Task: find which of 12 crystals of space group C2/m has a formation energy of -1.71 eV/atom, within 0.10 eV/atom. The formation energy is calculated for one candidate at a time, with PBE in the unnamed code.

Mean nearest-neighbour distance for each candidate, known from earlier calculations:

```json
[
  {"candidate": "Bi3Sb4Cl3", "mean nearest-neighbour distance (Å)": 2.8755},
  {"candidate": "BaSr2Ca15", "mean nearest-neighbour distance (Å)": 3.9309},
  {"candidate": "KScHf2O6", "mean nearest-neighbour distance (Å)": 2.0730},
  {"candidate": "Al4Co3", "mean nearest-neighbour distance (Å)": 2.4043},
  {"candidate": "Ir3RuSi8", "mean nearest-neighbour distance (Å)": 2.4613},
  {"candidate": "NiCu2Pt", "mean nearest-neighbour distance (Å)": 2.5616},
  {"candidate": "Li3AlGa2O6", "mean nearest-neighbour distance (Å)": 2.0026},
  {"candidate": "ZrTiN2", "mean nearest-neighbour distance (Å)": 2.1653},
  {"candidate": "Na2CO3", "mean nearest-neighbour distance (Å)": 1.6914},
  {"candidate": "LaFe2Ir2As12", "mean nearest-neighbour distance (Å)": 2.4370},
  {"candidate": "CsYAg8", "mean nearest-neighbour distance (Å)": 2.9248},
  {"candidate": "ZrHfO4", "mean nearest-neighbour distance (Å)": 2.0766}
]
```

Earlier results on crystals of space group C2/m are used here. In that group, the formation energy is mostly higher where the mean nearest-neighbour distance is larger.

Start: Li3AlGa2O6, with a formation energy of -2.19 eV/atom. Too low. Next is a crystal with a larger mean nearest-neighbour distance: ZrTiN2, at 2.1653 Å. It gives -1.67 eV/atom. That matches the target of -1.71 eV/atom. This is the crystal sought.